Search among crystals that contain cadmium for a target mean nearest-neighbour distance

Among 13 crystals that contain cadmium, the one with a mean nearest-neighbour distance of 2.987 Å, within 0.020 Å, is sought. The mean nearest-neighbour distance is calculated with rev-vdW-DF2 in VASP 6.6.1 for one candidate at a time. The mean atomic mass of each candidate is already known and is listed in the following table.

| candidate | structure | mean atomic mass (u) |
|---|---|---|
| CdSe | zinc blende | 96 |
| ZnCdSn2O4 | Imm2 | 60 |
| ZnCdSe2 | P4mm | 84 |
| CdCu3S4 | P4mm | 54 |
| MgCdSn2O4 | Pm | 55 |
| ZnCd2O3 | P4mm | 56 |
| Zn2CdSn3O6 | P4mm | 58 |
| CdPb2Br6 | P3m1 | 112 |
| MgCdO2 | P4/mmm | 42 |
| Li2MgCdF6 | P4/mmm | 26 |
| CdSiN2 | P-6m2 | 42 |
| Cd6SeS5 | P-4m2 | 76 |
| MgCdSn2O4 | P4mm | 55 |

For crystals that contain cadmium, it is known from earlier results that a higher mean atomic mass is mostly accompanied by a larger mean nearest-neighbour distance. This trend is used to select the next candidate.

The first candidate is Zn2CdSn3O6, for which a mean nearest-neighbour distance of 2.140 Å is obtained.

This result is below the target, so a crystal with a higher mean atomic mass is taken next: CdPb2Br6, whose mean atomic mass is 112 u. It gives 2.974 Å.

The search ends here, since this crystal reaches the target of 2.987 Å within the tolerance after two runs.